Here we look for a crystal with a band gap of 0.472 eV, within 0.060 eV, among 10 crystals of space group Pmn2_1 that contain sulfur. One candidate at a time is calculated with PBEsol using VASP. Earlier calculations give the formation energy of each candidate, listed in the table below.

| candidate | formation energy (eV/atom) |
|---|---|
| ZnCu2SiS4 | −0.5937 |
| GaCd2AgS4 | −0.5715 |
| InCd2AgS4 | −0.5245 |
| FeRuCS | 0.1998 |
| ZnHgS2 | −0.4709 |
| CrCS | 0.1958 |
| AlCd2AgS4 | −0.6916 |
| TiNbS4 | −1.1081 |
| Cu2BiSbS4 | −0.3058 |
| MnCoCS | −0.0698 |

What do earlier results for crystals of space group Pmn2_1 that contain sulfur tell us? Mostly, a higher formation energy goes together with a smaller band gap, and we will let this guide the choice.

1. As a first try, InCd2AgS4 gives 0.697 eV.
2. That is too high, so next is a crystal with a higher formation energy: ZnHgS2, at −0.4709 eV/atom. It gives 0.461 eV.

That value is close enough to the target of 0.472 eV, and this crystal is the one the search was after. It took two runs.